Selecting from crystals that contain phosphorus by target bulk modulus

Among 11 crystals that contain phosphorus, the task is to find a crystal whose bulk modulus is 90 GPa to within 2 GPa. The bulk modulus is calculated with LDA, in GPAW, candidate by candidate. The table sets out the volume per atom of every candidate, as known from earlier calculations.

```
candidate	volume per atom (Å³)
In2AsP (P3m1)	25.91
BP (wurtzite)	11.34
Mg2PI (R-3m)	22.44
Ba2PI (R-3m)	37.69
Al2GaAs2P (I-4m2)	21.57
Al4As3P (P-43m)	21.78
Ga4SbAs2P (P-42m)	22.99
GaInAsP (R3m)	23.46
Ga2AsP (P-4m2)	21.16
RbMg4As2P (P4/mmm)	23.81
Al2AsP (P-4m2)	21.20
```

In crystals that contain phosphorus, as earlier results show, a lower bulk modulus mostly accompanies a larger volume per atom. The search uses this as a guide. The search starts with BP, which gives 177 GPa. Above target. Next is RbMg4As2P, whose volume per atom is larger, at 23.81 Å³. It returns 33 GPa. Drawing a straight line through the last two points gives a volume per atom of roughly 18.87 Å³. Nearest among the rest is Ga2AsP (21.16 Å³), yielding 84 GPa. Search closed without a match. On the results so far and the rule guiding the search, the wanted crystal should have a volume per atom between 11.34 Å³ and 21.16 Å³, but none of the untried candidates falls within that range. The nearest result was that of Ga2AsP, at 84 GPa.